Using LDA in VASP, we look for the biaxial strain in the (001) plane at which the density of AlInO3 (Cm) equals 6.018 g/cm³ to within 0.010 g/cm³. Keep in mind that calculations are available only at -3, -2, -1 and 0 %, so the answer has to be one of these settings.

Starting at 0 %, we find 5.848 g/cm³.

So far the result is too low. Recall that stretching a crystal usually lowers its density. Following that, we try -2 % next and obtain 6.024 g/cm³. That is close enough to the target of 6.018 g/cm³, and the search ends after two runs.